Question: which of 12 crystals of four elements has a formation energy of -1.551 eV/atom, within 0.090 eV/atom? The formation energy is calculated with SevenNet-0 in SevenNet, one candidate at a time.

The table lists the mean nearest-neighbour distance of each candidate. The values come from earlier calculations.

| candidate | structure | mean nearest-neighbour distance (Å) |
|---|---|---|
| TaNb3C2N2 | C2/m | 2.1957 |
| Al6SbAsP4 | Cm | 2.4016 |
| CoCu2SnS4 | I-42m | 2.3022 |
| HfSnPb2O6 | P4/mmm | 2.2334 |
| K2ReI4Cl2 | I4/mmm | 2.8596 |
| TiSi2SnO8 | Immm | 1.8409 |
| MnCoNiPt | Pmm2 | 2.4314 |
| Ba2SrTi3O9 | Cm | 2.0574 |
| BaTi3Pb2O9 | Cmmm | 2.1551 |
| LaYCu2O4 | C2/m | 1.9565 |
| HfCoNiSi2 | F222 | 2.3702 |
| Li2MgGeO4 | C2/m | 1.9860 |

Among crystals of four elements, earlier results link the two properties. When the mean nearest-neighbour distance is larger, the formation energy is mostly higher. The choice follows this.

First candidate: LaYCu2O4, giving -2.378 eV/atom.

Too low. Next comes a crystal with a larger mean nearest-neighbour distance, HfSnPb2O6 (2.2334 Å). Result: -1.998 eV/atom.

A straight line through the last two results puts the target at a mean nearest-neighbour distance of about 2.5591 Å. Of the candidates left, MnCoNiPt comes nearest, at 2.4314 Å. It gives -0.074 eV/atom.

By a linear estimate the target lies at a mean nearest-neighbour distance near 2.2794 Å. Among those left, CoCu2SnS4 is closest (2.3022 Å). Its result: -0.325 eV/atom.

After four runs, no crystal was found. The wanted crystal should have a mean nearest-neighbour distance from 2.2334 Å to 2.3022 Å. This follows from the results and from the rule that guided the search. None of the remaining candidates falls in that window. The nearest value came from HfSnPb2O6: -1.998 eV/atom.